The aim is to find the biaxial strain in the (111) plane that gives Zn3BeTe4 (P-43m) a maximum zone-centre phonon frequency without LO shift of 427.5 cm⁻¹, to within 0.6 cm⁻¹. We run calculations with PBEsol in VASP 6.6.1 to find it. Only the following settings are possible for the runs: -0.75, 0, +0.75 and +1.5 %.

We start at +1.5 %. The result is 426.1 cm⁻¹.
The search started at one end of the range, and the result was too low. That leaves only the settings on one side. I chose 0 % for the next run. The result was 429.4 cm⁻¹.
A linear estimate from the last two runs gives about +0.86 %. The closest setting we have is +0.75 %. The run there gives 427.7 cm⁻¹.
This is within the tolerance of the target, so the search ends.